# Finding the strain along [010] under uniaxial stress that gives TaNbMo3 (Cm) a chosen transverse strain

We want to find the strain along [010] under uniaxial stress at which TaNbMo3 (Cm) has a transverse strain of -0.501 %, within 0.060 %. To find it, we use calculations with PBEsol, carried out in VASP. Calculations are available only at the following settings: -2, -1, +1 and +2 %.

The search begins at -2 %, where the result is 0.574 %. The value so far is too high. Since a crystal that is stretched in one direction usually shrinks across it, the next setting should lie on the side this indicates, so we try +1 %. It gives -0.274 %. A straight line through the last two runs reaches the target at about +1.8 %. The nearest available setting is +2 %, which gives -0.537 %. The search therefore ends after three runs, since the result is within the tolerance.